In this example we had 10 crystals of space group P3m1 and wanted to find one with a minimum optical phonon frequency of 79.5 cm⁻¹, within 3.0 cm⁻¹. We calculated the minimum optical phonon frequency with PET-OMat-S in UPET 0.3.1, one candidate at a time. Before starting, we collected the bulk modulus of every candidate from earlier calculations, as shown in the following table.

| candidate | bulk modulus (GPa) |
|---|---|
| Co2NiSiGe | 184.19 |
| HfTa2SiC2 | 205.61 |
| AlGaBP3 | 94.65 |
| Hf2NbMoN4 | 266.07 |
| CoNiPt | 207.93 |
| MgBeCd2S4 | 57.41 |
| Mn2NiSeS2 | 58.41 |
| In8Sb3As4N | 43.38 |
| TaW2CN2 | 350.03 |
| Ta3NbNi8 | 213.96 |

We used a trend seen in earlier results for crystals of space group P3m1: those with a higher bulk modulus mostly had a higher minimum optical phonon frequency. This guided which candidate we picked.

The search started with TaW2CN2. The calculation gave 99.2 cm⁻¹. Since the value was too high, the next candidate needed a lower bulk modulus. We took Hf2NbMoN4 (266.07 GPa), which gave 79.7 cm⁻¹. The value lay within the tolerance, so this crystal was the one, and the search was complete after two runs.